Here we look for a strain along [001] under uniaxial stress that brings the uniaxial stress of BaTiO3 (cubic perovskite) to -5.889 GPa. The tolerance is 0.600 GPa. The runs use LDA in Quantum ESPRESSO. The calculations can be done at -2, -1, +1 and +2 %. No other settings are available.

The first try is at +2 %, and it gives 5.200 GPa. The last value was too high. Since more stretching needs more tensile stress, the right move is toward -1 %. The result there is -3.017 GPa. The linear estimate from the last two runs is about -2.0 %. The nearest setting is -2 %. There we get -6.258 GPa. The run at -2 % gives -6.258 GPa, which meets the target. The search took three runs.